## Search among crystals of four elements for a crystal with a prescribed band gap

The search concerned 10 crystals of four elements. A band gap of 2.34 eV, with a tolerance of 0.09 eV, was to be found, and the candidates were calculated one at a time at the revTPSS level with VASP 6.6.1. All structures had been relaxed previously, using r2SCAN. The mean atomic mass, already known for each candidate, is listed in the following table.

```
candidate    structure  mean atomic mass (u)
Si2GePbO8           P3                  38.7
Cd2SnPb2Te5        R3m                 139.6
Ba3ZrTi2O9        Cmmm                  49.5
Pd3Pt2RuSi3         Pm                  99.4
LuNbPb2O6       P4/mmm                  77.8
Sr3HfSn2O9      P4/mmm                  54.9
Ge2BiSbS5           Cm                  70.7
AlGa2SbAs2        Imm2                  73.0
VZnAsO6             Cm                  31.9
Zr2HfTiO8        I-42m                  44.7
```

The selection is guided by earlier results for crystals of four elements, in which a higher mean atomic mass mostly went with a smaller band gap.

The first candidate was Cd2SnPb2Te5, for which a band gap of 0.00 eV was obtained.

Since the last result was too low, a candidate with a lower mean atomic mass was taken. For LuNbPb2O6 (77.8 u), 0.75 eV was obtained.

A result below the target was obtained, so Si2GePbO8 was selected, having a lower mean atomic mass of 38.7 u. The calculation gave 2.12 eV.

A linear estimate from the last two results placed the target at a mean atomic mass of about 32.4 u. The nearest candidate left was VZnAsO6 (31.9 u), which gave 2.29 eV.

This crystal meets the tolerance and is recorded as the result of the search, which required four runs.